Determination of the biaxial strain in the (11-20) plane required for a target volume per atom in Mg2ZnO3 (P-3m1)

The biaxial strain in the (11-20) plane at which the volume per atom of Mg2ZnO3 (P-3m1) reaches 9.874 Å³, within 0.010 Å³, was determined from optB88-vdW calculations performed with SIESTA. The available settings are restricted to -1, -0.5, 0, +0.5 and +1 %.

At −0.5 %, a value of 9.726 Å³ was obtained. The value obtained so far was too low. Since stretching a crystal usually gives it more volume, the search moved to 0 %, which gave 9.802 Å³. A linear estimate based on the last two results places the target near +0.47 %. The closest available setting is +0.5 %, at which 9.876 Å³ was obtained. Agreement within the tolerance was thereby reached after three runs, and the search was ended.

All runs described above are listed in the following table in the order in which they were performed.

```
strain (%)  volume per atom (Å³)
−0.5                       9.726
0                          9.802
0.5                        9.876
```